Finding a suitable minimum direct gap among crystals of space group P3m1 that contain nitrogen

Here the question is which of 12 crystals of space group P3m1 that contain nitrogen reaches a minimum direct gap of 5.014 eV, within 0.090 eV. The candidates are calculated with revTPSS in VASP, one at a time. Before these calculations, the structures had been relaxed with another method, PBEsol. Each candidate's mean atomic mass is known in advance. The values are as follows.

| candidate | mean atomic mass (u) |
|---|---|
| AlB2PN2 | 17.9 |
| InBN2 | 38.4 |
| Sc3AlIn2N6 | 39.6 |
| AlBN2 | 16.5 |
| YSc3In4N8 | 49.7 |
| GaAlN2 | 31.2 |
| Sc3GaIn2N6 | 43.2 |
| YGa3In2N6 | 51.0 |
| MgGeN2 | 31.2 |
| YAlN2 | 36.0 |
| ScBN2 | 20.9 |
| MgSiN2 | 20.1 |

Earlier results for crystals of space group P3m1 that contain nitrogen show that those with a higher mean atomic mass mostly have a smaller minimum direct gap, and this guides the choice of candidates.

The first candidate is Sc3GaIn2N6, with a minimum direct gap of 1.188 eV. That is too low, so the next candidate should have a lower mean atomic mass: AlBN2, at 16.5 u. It gives 4.998 eV. Since the result lies within the tolerance of the target, this is the crystal we were searching for.